The question was which of 12 crystals that contain germanium had a volume per atom of 10.8 Å³, within 0.6 Å³. I calculated the volume per atom for one candidate at a time with CHGNet 0.3.0 in the chgnet package.

For every candidate the mean atomic mass was already available, as listed below.

| candidate | structure | mean atomic mass (u) |
|---|---|---|
| Ge3Sn4C | P-43m | 88.09 |
| CaTi2GeO6 | Fm-3m | 30.44 |
| SiGe | Cc | 50.36 |
| GeO2 | I4_1/amd | 34.88 |
| CoNiGe2 | Pmn2_1 | 65.72 |
| WGe2 | I4/mmm | 109.70 |
| Si7Ge | Amm2 | 33.65 |
| La3In4Ge | I4/mcm | 118.58 |
| TiGe3O8 | C2/m | 32.81 |
| ZnGeAsP | I2_12_12_1 | 60.98 |
| NbGe2 | P6_222 | 79.39 |
| Si5GeN8 | Cc | 23.22 |

Earlier results for crystals that contain germanium showed that those with a higher mean atomic mass mostly had a larger volume per atom, so I used that to guide the choice. My first pick was La3In4Ge, with a result of 28.7 Å³. Too high, so I moved to a lower mean atomic mass and tried CaTi2GeO6, whose mean atomic mass is 30.44 u. The result was 11.6 Å³. Joining the last two results with a straight line gave about 26.32 u for the mean atomic mass needed. I picked Si5GeN8 (23.22 u), the nearest one left, and got 11.0 Å³. The result was within the tolerance, so the search among the crystals ended here after three runs.